### Screening crystals that contain copper for a wanted elastic constant C11

Among 9 crystals that contain copper, the goal is an elastic constant C11 of 127.38 GPa, within 4.00 GPa. Candidates are calculated individually with EAM using LAMMPS.

Here is the volume per atom for each candidate, taken from earlier calculations:

```
candidate  structure  volume per atom (Å³)
AlCu3Ag          R3m                  14.2
TiAlCu2       P4/mmm                  14.6
CoCu2         I4/mmm                  11.6
AlCu2Ag          R3m                  14.6
Cu4Pt           R-3m                  12.2
NiCu2Ag        F-43m                  13.5
TiCu       CsCl type                  14.7
CoNi2Cu        I-4m2                  11.2
Co2NiCu2         R3m                  11.4
```

Among crystals that contain copper, the earlier results show a trend: a larger volume per atom mostly comes with a lower elastic constant C11. This tells us where to look.

1. The first candidate is Co2NiCu2, with an elastic constant C11 of 260.35 GPa.
2. This is too high. Going to a larger volume per atom leads to TiCu, at 14.7 Å³, which gives 125.26 GPa.

That is within tolerance, so this crystal is the answer to the search.